# Selecting from crystals that contain nickel by volume per atom

Of 13 crystals that contain nickel, the aim was to identify one with a volume per atom of 10.281 Å³, to within 0.100 Å³. The volume per atom was obtained with PBEsol in VASP, candidate by candidate. The table below gives the mean atomic mass of every candidate, which was known beforehand.

| candidate | mean atomic mass (u) |
|---|---|
| CoNiCuSn (F-43m) | 75.0 |
| MnNiF4 (Cmmm) | 31.6 |
| FeNi (P2/m) | 57.3 |
| Hf2NiPt5Si8 (Pm) | 101.0 |
| TiNiO3 (R-3) | 30.9 |
| Mg2CoNi4RhC2 (I4/mmm) | 46.9 |
| NiAsO3 (R3c) | 36.3 |
| NiCuRu2 (Pmmm) | 81.1 |
| MnFeCo3Ni3 (P-4m2) | 58.0 |
| Ti2TaNi3Ge3 (Amm2) | 74.5 |
| Ba2Zr2Ni3O8 (I4/mmm) | 50.7 |
| Al2Ni7Ge2 (P-6m2) | 55.5 |
| NiCuPdSn (Pmm2) | 86.8 |

In selecting candidates, I relied on the trend found earlier for crystals that contain nickel: those with a higher mean atomic mass mostly showed a larger volume per atom.

The calculation for TiNiO3, the first candidate, gave 9.807 Å³. Since the result was too low, the next candidate was chosen with a higher mean atomic mass. This was NiAsO3 (36.3 u), which gave 10.347 Å³. This crystal met the target within the tolerance, which concluded the search after two runs.